Among 11 crystals of space group Imm2, one with a minimum direct gap of 0.99 eV, within 0.05 eV, was sought. Candidates were calculated one after another with LDA, using CP2K 2026.2.

The following table lists the mean nearest-neighbour distance of every candidate, as obtained in earlier calculations.

```
candidate    mean nearest-neighbour distance (Å)
Mo2Se3S                                    2.467
ZnCd2Se3                                   2.486
Si7Ge3                                     2.348
SiGe5                                      2.389
Si2Ge                                      2.346
AlGaInAs3                                  2.471
GaInBN3                                    1.826
AlIn2SbP2                                  2.508
Sc2Al2GaAs5                                2.470
Sc3AlN4                                    2.028
Ge2N2O                                     1.765
```

The search was guided by a trend seen earlier for crystals of space group Imm2: where the mean nearest-neighbour distance was larger, the minimum direct gap was mostly smaller. For the first candidate, Sc3AlN4, the result was 1.72 eV. To bring the value down, Si2Ge was calculated next, its mean nearest-neighbour distance being 2.346 Å and thus larger. The result was 1.00 eV. This was the crystal sought, and the search ended after two runs.